This section seeks the strain along [1-100] under uniaxial stress that brings the uniaxial stress of WN (WC type) to −9.7 GPa, within 0.9 GPa. The calculations are done with LDA in SIESTA. Only the settings -1.6, -0.8, +0.8 and +1.6 % were available for the runs.

First, +1.6 % is tried, giving 9.1 GPa. It is known that more stretching needs more tensile stress. With the present value too high, the next run therefore uses −0.8 %, which yields −4.7 GPa. From a straight line through the last two points, about −1.67 % should reach the target. Running at the nearest setting, −1.6 %, gives −9.5 GPa. With this value inside the tolerance, the search is complete after three runs.